## Volume per atom screening of crystals of two elements

We search 13 crystals of two elements for a volume per atom of 8.63 Å³ within 0.70 Å³, running PBE in VASP 6.6.1 on one candidate after another. The following table gives the mean atomic mass of every candidate.

```
candidate           mean atomic mass (u)
Ca3Ni (Cu3Au type)                 44.73
MnAl3 (Fm-3m)                      33.97
GaB5 (P6/mmm)                      20.63
Si4C3 (Im-3m)                      21.20
InW3 (Cu3Au type)                 166.58
Pt3Br (I4/mmm)                    166.29
MoTe2 (P-1)                       117.05
NiSi (P4/mmm)                      43.39
Al3N (R3m)                         23.74
SrCl2 (Imm2)                       52.84
Si3C2 (I4/mmm)                     21.66
Bi2O (I4/mmm)                     144.65
LiNb (P4/mmm)                      49.92
```

Earlier results show a trend within crystals of two elements. A higher mean atomic mass mostly comes with a larger volume per atom, which points to the next candidate.

The search begins with LiNb. Its volume per atom comes out at 17.00 Å³. To bring the value down, we pick a crystal with a lower mean atomic mass, Si4C3 at 21.20 u. It gives 10.48 Å³. Too high. The next choice is GaB5, with a lower mean atomic mass of 20.63 u, and it returns 8.37 Å³. The result lies within the tolerance, so this is the crystal we look for, found after three runs.